Among 10 crystals of two elements, one with an effective electron mass of 0.04 mₑ, within 0.01 mₑ, was sought. Each candidate was calculated in turn with LDA in GPAW 26.7.0.

The table below lists the minimum direct gap of the candidates, taken from earlier calculations.

```
candidate     structure  minimum direct gap (eV)
InP         zinc blende                     0.60
Bi2Se3             Pnma                     0.84
BP                P-6m2                     0.67
SrS           rock salt                     2.66
Ga2S3              R-3c                     0.77
GaS              P6_3mc                     1.57
SiO2             rutile                     5.58
K2O        antifluorite                     2.70
BP          zinc blende                     3.43
SnS2              I-42d                     1.42
```

For crystals of two elements, earlier results indicated that the effective electron mass is mostly larger where the minimum direct gap is larger. This was used to pick candidates.

The search started from BP (zinc blende), which gave 0.31 mₑ.

The result was above the target, and the next candidate was chosen with a smaller minimum direct gap. This was InP (0.60 eV), which gave 0.05 mₑ.

With this, the crystal matching 0.04 mₑ had been found, after two runs.